Which of 8 crystals of space group Pmm2 has a density of 7.738 g/cm³, within 0.300 g/cm³? We calculate the density for one candidate at a time with PBEsol in VASP.

The mean atomic mass of every candidate is already known and is listed below.

| candidate | mean atomic mass (u) |
|---|---|
| AlGa3P3N | 42.9 |
| SnPb3TeSe2S | 132.2 |
| BaCaIN | 79.6 |
| CaO3 | 22.0 |
| Co6RhRu | 69.7 |
| LaPt2GeSn | 144.1 |
| RhRu3 | 101.5 |
| TaInSeS | 101.7 |

Earlier results for crystals of space group Pmm2 suggest a rule. Those with a higher mean atomic mass mostly show a higher density, and this steers the choice.

1. The search begins with LaPt2GeSn, which gives 11.581 g/cm³.
2. We need a lower value and therefore a lower mean atomic mass. The next candidate, TaInSeS (101.7 u), yields 7.778 g/cm³.

The search ends with this crystal, which meets the target after two runs.